Which of 9 crystals that contain fluorine has a minimum direct gap of 1.497 eV, within 0.200 eV? The candidates are calculated one by one with LAK in VASP 6.6.1. The crystal structures used here had previously been relaxed with PBE.

The known mean atomic masses of the candidates are listed in the table below.

\begin{tabular}{lr}
\hline
candidate & mean atomic mass (u) \\
\hline
YTeF (P4/nmm) & 79 \\
CaMgF4 (Cmmm) & 23 \\
Cd3Br2Cl2F2 (Fmmm) & 67 \\
RbScF4 (P4/mbm) & 34 \\
RbAsF6 (R-3) & 34 \\
Ca2PbF6 (P-3m1) & 45 \\
SrPbF4 (R-3m) & 62 \\
AgF (rock salt) & 63 \\
Cs2GaTlI3F3 (R3m) & 98 \\
\hline
\end{tabular}

In earlier results for crystals that contain fluorine, the mean atomic mass and the minimum direct gap mostly move in opposite directions: a higher mean atomic mass goes with a smaller minimum direct gap. This is used to select candidates.

A first calculation for YTeF yields 0.981 eV. Since the value is too low, a candidate with a lower mean atomic mass follows, namely AgF with 63 u. The calculation gives 1.573 eV. Having reached the target after two runs, the search ends with this crystal.